Finding the biaxial strain in the (111) plane that gives Mn3Ge (Cu3Au type) the wanted density of states near the Fermi level

For Mn3Ge (Cu3Au type), I'm looking for the biaxial strain in the (111) plane that gives a density of states near the Fermi level of 0.72 states/eV per atom ± 0.01 states/eV per atom, using LAK in VASP 6.6.1. All structures come from an earlier relaxation with r2SCAN. The settings we could run are -0.8, 0, +0.8 and +1.6 %. Nothing in between was computed.

Run 1 at 0 % comes out at 0.78 states/eV per atom.

The value is above the target, but one run says nothing about the slope. A second run at +0.8 % gives 0.86 states/eV per atom.

A straight line through the last two runs reaches the target at about -0.60 %. The nearest available setting is -0.8 %, which gives 0.72 states/eV per atom.

This one is inside the tolerance, and the search ends with three runs.